The aim was to find which of 15 crystals of space group Cm that contain sulfur had a shear modulus of 16.5 GPa, within 1.0 GPa. The shear modulus was calculated for one candidate at a time with MACE-MPA-0 in MACE.

Each candidate's mean nearest-neighbour distance, known from previous calculations, is shown in the table below.

```
candidate    mean nearest-neighbour distance (Å)
Zn4Cd2Se3S3                                 2.44
CoNiSnS4                                    2.26
CdCu2SnSeS3                                 2.39
In6TeC3S2                                   2.31
Nb5Se3S                                     2.62
La4Te3SO4                                   2.47
Mg2Cd6Se5S3                                 2.59
Hg2SeS                                      2.63
Zn3HgTeS3                                   2.44
GeSnS2                                      2.62
ZnHg2Se2S                                   2.49
ZnPb2Se2S                                   2.57
Si2Ge2SN4O                                  1.79
Hg3SeS2                                     2.62
Al2GaInS6                                   2.33
```

The choice was guided by earlier results for crystals of space group Cm that contain sulfur, in which a larger mean nearest-neighbour distance mostly went with a lower shear modulus.

The calculation for Si2Ge2SN4O, taken first, gave 75.2 GPa. Being too high, the result pointed to a larger mean nearest-neighbour distance. ZnHg2Se2S (2.49 Å) was calculated next and gave 16.0 GPa. This was the crystal that was sought, and the search stopped after two runs.